### Status of the search among crystals of space group Pm for a wanted minimum optical phonon frequency

My aim is a crystal among 15 crystals of space group Pm with a minimum optical phonon frequency of 38.6 cm⁻¹, give or take 4.0 cm⁻¹. I run PET-OMat-S calculations in UPET 0.3.1 for one candidate after another.

For each candidate, the bulk modulus from earlier calculations is listed below.

```
candidate    bulk modulus (GPa)
NiPd2PtSi4                  155
In8As3N5                     80
Co3PdGe4                    145
Al3BP2N2                    134
Co4Si3Ge                    175
NiPd3Si2Ge2                 132
GaIn5Sb6                     40
VCo4Ni3Si4                  201
CoNiPt2Ge4                  138
Fe3Co2Ni6Pd                 173
Al4Ga4AsN7                  150
CuAg4PdSn2                   87
Fe4CoPd                     170
NiPd3Si3Ge                  139
MnRhB2P2                    190
```

Earlier results for crystals of space group Pm show that those with a higher bulk modulus mostly have a higher minimum optical phonon frequency, and I used this to guide my choice. The first calculation, for CuAg4PdSn2, gives 55.7 cm⁻¹. Above target, so the next candidate is In8As3N5, with a lower bulk modulus of 80 GPa. It gives 38.4 cm⁻¹. I therefore ended the search here, since this is the crystal I set out to find.